We search for the biaxial strain in the (001) plane that gives CdS (zinc blende) a mean nearest-neighbour distance of 2.4951 Å within 0.0020 Å. The mean nearest-neighbour distance is calculated with Stillinger-Weber in LAMMPS 22 Jul 2025. Only the settings -3, -2, -1 and 0 % are available for calculation.

At -2 %, the first run yields 2.5049 Å. The last result was too high. The relevant physical fact is that stretching a crystal usually moves its atoms apart. Accordingly, -3 % was chosen next. This run gave 2.4942 Å.

The deviation from 2.4951 Å is within the tolerance. In total, the search took two runs. Interpolating between the runs, the exact target of 2.4951 Å lies at about -2.92 %.